Which of 12 crystals that contain selenium has a Debye temperature of 290.9 K, within 5.0 K? To answer this, the Debye temperature is calculated candidate by candidate at the Stillinger-Weber level using LAMMPS 22 Jul 2025. Known values of the mean atomic mass for all candidates are summarised as follows.

```
candidate,structure,mean atomic mass (u)
Zn2Cd2Te3Se,Fmm2,102.2
Hg2SeS,Cc,128.1
Cd8Te4Se3S,P3m1,104.9
Cd2HgSe2S,P3m1,102.6
ZnCd3TeSe2S,Amm2,90.0
Zn6Te3Se2S,Pm,80.4
Cd12TeSeS10,P1,78.2
Cd3HgTeSe2S,Cm,106.9
ZnHg2Se3,I-4m2,117.2
ZnCd4Se4S,Cm,86.3
ZnCd3SeS3,Pm,72.2
Cd7Se3S4,R3m,82.3
```

Among crystals that contain selenium, previous calculations show that a higher mean atomic mass generally accompanies a lower Debye temperature. The selection is informed by this correlation.

We begin with ZnHg2Se3, for which the Debye temperature is 188.2 K.

As this falls short of the target, a crystal with a lower mean atomic mass is chosen next: Cd12TeSeS10, with 78.2 u, which gives 306.2 K.

A linear estimate based on the two latest results gives a mean atomic mass of about 83.3 u. The closest remaining crystal, Cd7Se3S4 (82.3 u), yields 294.2 K.

Agreement with 290.9 K is achieved within the tolerance, identifying this crystal as the one sought.